The mean nearest-neighbour distance of Ge3SnO8 (Pmmm) as a function of biaxial strain in the (001) plane

Calculations with PET-MAD-S 1.6, run in UPET, were set up to find the biaxial strain in the (001) plane at which the mean nearest-neighbour distance of Ge3SnO8 (Pmmm) reached 1.9421 Å, give or take 0.0040 Å. Only a fixed set of settings was available for the simulations: -3, -1.5, 0, +1.5 and +3 %.

A first calculation at 0 % yielded 1.9011 Å.
The value so far was too low. Since stretching a crystal usually moves its atoms apart, the next run used +3 %, which gave 1.9406 Å.
This matched 1.9421 Å closely enough, and the search was complete.